## A target surface energy among films with (001) faces

This record follows a search through 10 films with (001) faces for a surface energy of 1.50 J/m², within 0.05 J/m². Each candidate is calculated in turn with PBE, using GPAW 26.7.0.

We already have the mean nearest-neighbour distance of every candidate from earlier calculations. These values are:

| candidate | crystal structure | film | mean nearest-neighbour distance (Å) |
|---|---|---|---|
| PbSe(001) | rock salt | 15.5 Å | 2.972 |
| GaAs(001) | Pa-3 | 10.6 Å | 2.445 |
| ScSb(001) | rock salt | 17.7 Å | 2.908 |
| AgCl(001) | rock salt | 11.2 Å | 2.780 |
| ZrO2(001) | I4_1/amd | 10.8 Å | 2.078 |
| PdSi(001) | Pnma | 6.2 Å | 2.439 |
| NiIrRu2Ge2(001) | P-4m2 | 12.5 Å | 2.524 |
| SrSi(001) | Cmcm | 6.1 Å | 2.820 |
| NiGe(001) | Pnma | 5.8 Å | 2.350 |
| PtSnSe(001) | P2_13 | 6.4 Å | 2.540 |

Earlier results for films with (001) faces show that those with a larger mean nearest-neighbour distance mostly have a lower surface energy. This guides the choice of the next candidate. The search begins with SrSi(001), and the result is 0.71 J/m². The value lies below the target. The next candidate, PdSi(001), has a smaller mean nearest-neighbour distance of 2.439 Å and yields 1.48 J/m². The search therefore ends with this crystal.